For MgAg (CsCl type), the question is which pressure brings the lattice parameter a to 3.2154 Å within 0.0060 Å. Calculations with PBEsol in VASP 6.6.1 were used to find out. Only a fixed set of settings was available for the calculations, namely 0, 2.5, 5 and 10 GPa, so the answer has to be one of these.

A first run was made at 0 GPa, and the result is 3.2830 Å.

It is known that pressure usually shortens the lattice parameters. As the result up to this point was too high, this pointed towards 5 GPa, which gave 3.2186 Å.

Since this is within the tolerance, the search stopped at this point, having taken two runs.